Screening crystals that contain boron for a target mean nearest-neighbour distance

One candidate at a time, the mean nearest-neighbour distance of 11 crystals that contain boron is calculated with PBEsol in GPAW until one comes to 1.9130 Å within 0.0200 Å.

Each candidate's mean atomic mass is known in advance:

```
candidate	structure	mean atomic mass (u)
LuB6	Pm-3m	34.26
GaAg2BSe2S2	C2	64.79
Al2NiB6	C2/m	19.72
MnWB8	P2/m	32.53
NbBC2	P3m1	31.93
Mg2WB6	P6/mmm	33.03
Al3BN4	P3m1	18.47
NbZn2BAs4	I-4	66.77
LiAgB2C2	Imm2	26.74
GaBAs2	I-42d	57.59
Al2BN3	P3m1	17.80
```

Earlier results suggest that, within crystals that contain boron, the mean nearest-neighbour distance is mostly larger where the mean atomic mass is higher. This informs the next choice.

The first candidate is NbZn2BAs4, with a mean nearest-neighbour distance of 2.2258 Å. Too high, so the search moves to a lower mean atomic mass and takes Mg2WB6, with 33.03 u. The result is 1.9692 Å. A straight line through the last two results puts the target at a mean atomic mass of about 25.64 u. Of those left, LiAgB2C2 comes nearest (26.74 u) and gives 1.8954 Å. That matches the target of 1.9130 Å within the tolerance, so this is the crystal looked for, found after three runs.